## A search of crystals of three elements for a prescribed longitudinal speed of sound

The question considered here is which of 16 crystals of three elements has a longitudinal speed of sound of 4.4 km/s, within 0.1 km/s. The longitudinal speed of sound is calculated for one candidate at a time with PET-OMat-S in UPET. For each of the candidates, the volume per atom is already known from previous calculations and is shown below.

| candidate | structure | volume per atom (Å³) |
|---|---|---|
| GePb3S4 | P4/mmm | 25.543 |
| NaGaS2 | I-42d | 23.688 |
| Ga2InAs3 | P6_3mc | 25.767 |
| Ca3GeN | Pm-3m | 22.431 |
| Fe2Ni4Pt3 | C2/m | 12.781 |
| LiBeAs | P4/nmm | 14.480 |
| TaNb4P5 | C2/m | 16.593 |
| NaLiGa8 | C2/m | 20.112 |
| Ni3RuSi8 | C2/m | 13.776 |
| NbCoAg | Imma | 15.441 |
| TaNbN2 | Imm2 | 11.035 |
| FeRuSb4 | P2/m | 21.123 |
| InNi2Cu | I4/mmm | 13.290 |
| Li7VO6 | R3 | 8.846 |
| AlPtMo6 | Pm-3 | 15.532 |
| CrPd3Pt | Cm | 14.914 |

The selection is guided by a trend found earlier for crystals of three elements: those with a larger volume per atom tend to have a lower longitudinal speed of sound. The first calculation concerns GePb3S4, and the result is 3.7 km/s. A smaller volume per atom is called for, as the last value was too low. For Ca3GeN, with a volume per atom of 22.431 Å³, the calculation gives 5.8 km/s. According to a linear estimate, a volume per atom of approximately 24.506 Å³ should meet the target. The nearest of the remaining crystals is NaGaS2, whose volume per atom is 23.688 Å³, and the calculation gives 4.4 km/s. Its value lies within the tolerance, and this crystal is accordingly the one that was sought. The search required three runs.